### Screening crystals that contain aluminium for a target band gap

We have 10 crystals that contain aluminium and want the one whose band gap is 1.9 eV, give or take 0.1 eV. Each candidate is calculated separately with r2SCAN+D4 in the unnamed plane-wave code.

Here are the mean nearest-neighbour distances of the candidates, taken from calculations done before:

| candidate | structure | mean nearest-neighbour distance (Å) |
|---|---|---|
| AlSb2AsP2 | P3m1 | 2.499 |
| Al3GaAs2P2 | P-1 | 2.359 |
| GaAlP2 | P3m1 | 2.356 |
| Al2SeS | P-6m2 | 2.377 |
| Al2InBi2As | Cm | 2.595 |
| Al2In3As5 | I-4m2 | 2.545 |
| Al3InN4 | Cm | 1.912 |
| GaAlAs2 | R3m | 2.447 |
| AlGa3O6 | Cm | 1.847 |
| Al4Se3S | P3m1 | 2.411 |

What helps in picking candidates is that, for crystals that contain aluminium, earlier results mostly pair a larger mean nearest-neighbour distance with a smaller band gap. I started with Al3GaAs2P2, which gives 0.6 eV. Too low. A smaller mean nearest-neighbour distance should help, so AlGa3O6 is next, with a mean nearest-neighbour distance of 1.847 Å, and it gives 3.5 eV. Too high. A larger mean nearest-neighbour distance should help, so GaAlP2 is next, with a mean nearest-neighbour distance of 2.356 Å, and it gives 1.9 eV. So this crystal is the one, found after three runs.